## A search among crystals that contain gallium for a chosen maximum zone-centre phonon frequency without LO shift

My question here is which of 11 crystals that contain gallium reaches a maximum zone-centre phonon frequency without LO shift of 649.7 cm⁻¹, with a tolerance of 20.0 cm⁻¹. I answered it by calculating candidates one after another with PET-OMat-S in UPET. From earlier calculations, the volume per atom of each candidate is already known. I list these values in the following table.

\begin{tabular}{lr}
\hline
candidate & volume per atom (Å³) \\
\hline
GaIn2Cu3O6 (C2/m) & 13.22 \\
Ga4SbAs2P3 (R3m) & 23.96 \\
Al2Ga3In3P8 (P3m1) & 22.90 \\
MgGa2C2 (P-6m2) & 13.87 \\
AlGaPN (Pmc2\_1) & 15.40 \\
Al3GaB2P6 (P31m) & 17.52 \\
YGaInP3 (C2/m) & 20.75 \\
GaCuRe2 (P4/mmm) & 13.88 \\
Ga3InSb4 (R3m) & 31.65 \\
SrZrGa4Pd4 (P4mm) & 18.96 \\
Mn2GaFeC (P4/mmm) & 10.90 \\
\hline
\end{tabular}

In earlier results for crystals that contain gallium, the volume per atom and the maximum zone-centre phonon frequency without LO shift have mostly moved in opposite directions, a larger volume per atom going with a lower maximum zone-centre phonon frequency without LO shift. I follow this trend in picking the next candidate. For SrZrGa4Pd4, the first candidate, I obtain 274.1 cm⁻¹. This is too low, so I turned to a crystal with a smaller volume per atom: Mn2GaFeC, whose volume per atom is 10.90 Å³. It gives 678.8 cm⁻¹. On a linear estimate, the target corresponds to a volume per atom of about 11.48 Å³. Among the candidates not yet tried, GaIn2Cu3O6 is closest with 13.22 Å³. Its result is 646.8 cm⁻¹. This crystal is the one sought, and three runs were enough to find it.